The aim is to find the number of layers at which AuBr (P4_2/ncm) has a minimum direct gap of 1.538 eV, within 0.020 eV. The minimum direct gap is calculated with PBE+D3(BJ) in VASP 6.6.1. Only the settings 1, 2, 3 and 5 layers are accessible to the calculations.

Starting point: 1 layer, with a result of 1.949 eV. Because the starting setting lies at the edge of the range and its result is too high, the remaining settings all lie on one side. Of these, 3 layers is run next and yields 1.608 eV. The previous step went the right way but fell short. At 5 layers, further along, the result is 1.552 eV. The result matches 1.538 eV within the tolerance. The search ends here.